Which of the 14 crystals that contain tin has a bulk modulus of 89.8 GPa, to within 4.0 GPa? Calculations with PBEsol in the unnamed plane-wave code answer this, taking one candidate at a time.

Known volume per atom of the candidates (earlier calculations):

| candidate | volume per atom (Å³) |
|---|---|
| Sn3PbS4 (Pm-3m) | 24.16 |
| La4Sn3PbO4 (I4mm) | 22.88 |
| Cu3AuSn4 (P-3m1) | 19.29 |
| Cu3Pd3Sn2 (P-6m2) | 14.89 |
| Cu4AuSn (F-43m) | 13.91 |
| Mg2PtSn (P6_3/mmc) | 19.33 |
| GeSn2N4 (I-42d) | 12.72 |
| Sn4Se7S (R3m) | 26.02 |
| CdCu2SnTe4 (Aem2) | 29.56 |
| Fe2IrSn (F-43m) | 14.12 |
| Ca6GeSnO2 (P4/mmm) | 21.06 |
| Mg4SiSnO8 (F-43m) | 10.43 |
| CaSn3Se2S2 (P4/mmm) | 24.83 |
| Ni3Sn2Bi2 (C2/m) | 18.92 |

Rule from earlier results, limited to crystals that contain tin: a larger volume per atom mostly goes with a lower bulk modulus. This rule guides the choice.

The first candidate is Cu4AuSn, with a bulk modulus of 138.6 GPa.

Since the value lies above the target, Mg2PtSn is chosen for its larger volume per atom of 19.33 Å³. It yields 91.7 GPa.

This crystal is the one sought, and the search ends after two runs.